## Finding the biaxial strain in its plane that gives Sb2SeSI2 (single layer) a target minimum direct gap

Which biaxial strain in its plane gives Sb2SeSI2 (single layer) a minimum direct gap of 2.472 eV, within 0.010 eV? We address this with HSE06@PBE calculations in GPAW. All structures had been relaxed with PBE+D3(BJ) before these calculations. Calculations are available only at -3, -1.5, 0, +1.5 and +3 %.

The initial setting is −3 %. It yields 2.500 eV. The first run used a setting at one end of the range and gave a value that is too high. Only settings on one side remain. The next run therefore uses 0 %, which gives 2.411 eV. We draw a straight line through the last two results. It reaches the target at about −2.1 %. At −1.5 %, the nearest option, we obtain 2.466 eV. With this result inside the tolerance, the search stops.